## Adjusting the biaxial strain in the (0001) plane to set the band gap of LuGa2InO6 (P-3m1)

At which biaxial strain in the (0001) plane does the band gap of LuGa2InO6 (P-3m1) reach 1.74 eV, within 0.01 eV? We answer this with a series of PBE+D3 calculations in CP2K. Only the settings -3, -2, -1 and 0 % were available for the calculations, and any answer must be drawn from them.

At −1 %, the initial run gives 1.65 eV. The value is too low. Because one run cannot indicate the direction, a second one at 0 % is needed, and it gives 1.58 eV. The straight line through the two latest points crosses the target at about −2.3 %, and the nearest available setting, −2 %, yields 1.72 eV. The direction was right, the distance not yet sufficient, so the next run at −3 % gives 1.74 eV. The value is therefore acceptable, and the search concludes after four runs in total.